Matching a wanted elastic constant C12 within a set of crystals that contain niobium

We search 12 crystals that contain niobium for an elastic constant C12 of 223.62 GPa, within 5.00 GPa, running PET-OMAD-S in UPET for one candidate at a time.

For each candidate, the volume per atom from earlier calculations is listed here.

\begin{tabular}{lrr}
\hline
candidate & structure & volume per atom (Å³) \\
\hline
TaNbCN & P4/mmm & 10.72 \\
TaNbW2 & F-43m & 16.51 \\
NbVSi & P3m1 & 15.57 \\
HfNb4N5 & I4/m & 10.76 \\
NbAs & NiAs type & 17.27 \\
Li3NbTe4 & P-43m & 34.11 \\
Ta2NbP3 & P-6m2 & 15.48 \\
NbMoN2 & P6\_3/mmc & 10.19 \\
Ti2Nb3Si3 & P6\_3/mcm & 15.36 \\
Zr2Nb3N5 & R-3m & 10.97 \\
TiNbIr6 & P-6m2 & 14.35 \\
TiNbAl4CuRu & P-4m2 & 14.76 \\
\hline
\end{tabular}

Earlier results for crystals that contain niobium show that those with a larger volume per atom mostly have a lower elastic constant C12. We use this to guide the choice.

We start with Li3NbTe4. Its elastic constant C12 comes out as −0.98 GPa. The result is below the target, which points to a crystal with a smaller volume per atom. For TiNbIr6, with a volume per atom of 14.35 Å³, the value obtained is 221.09 GPa. The result is close enough to 223.62 GPa, so we have found the crystal we were after.